I want to find which of the 12 films that contain tungsten reaches a surface energy of 3.01 J/m², within 0.10 J/m². To answer this I calculate one candidate at a time with PBE in CP2K.

Earlier calculations give the mean nearest-neighbour distance for each candidate, as follows.

| candidate | crystal structure | film | mean nearest-neighbour distance (Å) |
|---|---|---|---|
| HfWO4(010) | Cmmm | 3.5 Å | 1.99 |
| WMo(010) | Cmmm | 9.0 Å | 2.68 |
| Cs2WCl6(111) | Fm-3m | 12.2 Å | 2.68 |
| K2WCl6(111) | Fm-3m | 11.5 Å | 2.61 |
| WO2(110) | P4_2/mnm | 10.5 Å | 1.95 |
| TaW(010) | Cmmm | 11.5 Å | 2.75 |
| TiRu2W(110) | P4/mmm | 12.5 Å | 2.62 |
| W2Mo(001) | Fmmm | 13.5 Å | 2.70 |
| WMo2(010) | Fmmm | 11.2 Å | 2.68 |
| Ag4WO4(110) | I4/mmm | 9.9 Å | 2.09 |
| WN(11-20) | WC type | 8.5 Å | 2.13 |
| WSi2(0001) | P6_422 | 8.9 Å | 2.50 |

Earlier results for films that contain tungsten show that those with a larger mean nearest-neighbour distance mostly have a higher surface energy. I used this to guide the choice.

1. First run: HfWO4(010), giving 1.12 J/m².
2. Below the target, so next comes WSi2(0001), whose mean nearest-neighbour distance is larger at 2.50 Å. It gives 1.95 J/m².
3. The value lies below the target, which points to a larger mean nearest-neighbour distance. The next candidate is W2Mo(001), with 2.70 Å, and it yields 3.28 J/m².
4. Since the result is above the target, I picked a crystal with a smaller mean nearest-neighbour distance: TiRu2W(110), at 2.62 Å. It gives 2.40 J/m².
5. Since the result is below the target, I picked a crystal with a larger mean nearest-neighbour distance: WMo(010), at 2.68 Å. It gives 3.05 J/m².

The result meets the target value 3.01 J/m², so this is the crystal I was looking for.